## Target band gap: candidates among crystals that contain silicon

The task is to find a band gap of 3.3 eV, within 0.2 eV, among 9 crystals that contain silicon. Candidates are calculated one at a time using HSEsol in VASP 6.6.1. The crystal structures had been relaxed with PBEsol before these calculations. The following table gives the known mean atomic mass for all candidates.

```
candidate	structure	mean atomic mass (u)
Ca12Si3GeO4	Pmm2	35.1
Si3Sn5	P-43m	84.7
Si7Sn	P-43m	39.4
SiGeSn2O8	Immm	38.8
SiSn3O8	Immm	42.7
K2Si2O5	I4_1/a	23.8
SiO2	P6_222	20.0
SiGe4	Imm2	63.7
Mg2SiGeO6	Cc	24.5
```

Among crystals that contain silicon, a higher mean atomic mass has mostly gone with a smaller band gap in earlier results, and the search uses this as a guide.

1. Starting with SiGe4, we obtain 1.0 eV.
2. This is too low, so the next candidate has a lower mean atomic mass: SiSn3O8, with 42.7 u. It gives 3.2 eV.

With 3.2 eV, SiSn3O8 reaches the target of 3.3 eV after two runs.